Matching a target elastic constant C44 among crystals that contain oxygen

Which of 8 crystals that contain oxygen has an elastic constant C44 of 15.50 GPa, within 3.00 GPa? The elastic constant C44 is calculated with MACE-MPA-0 in MACE, one candidate at a time.

For every candidate, earlier calculations provide the formation energy, listed below.

| candidate | formation energy (eV/atom) |
|---|---|
| CsGaRe2O6 (P4/mmm) | -1.411 |
| ZnCu2SnO4 (P-3m1) | -1.014 |
| Hf4Cu3SnO12 (Im-3) | -2.486 |
| Ti3NO3 (R-3m) | -2.545 |
| HfO2 (P4_2/mnm) | -3.713 |
| LaScAl2O6 (P-3m1) | -3.255 |
| MgSc2Si2O8 (P-3c1) | -3.156 |
| LaYCO (R3m) | -1.686 |

Previous results for crystals that contain oxygen point to a simple pattern. Where the formation energy is higher, the elastic constant C44 is mostly lower, and the search follows that. First up is CsGaRe2O6, which gives 46.49 GPa. Above target. Next is ZnCu2SnO4, chosen for its higher formation energy (-1.014 eV/atom), and it gives 17.07 GPa. That is a match, which ends the search after two runs.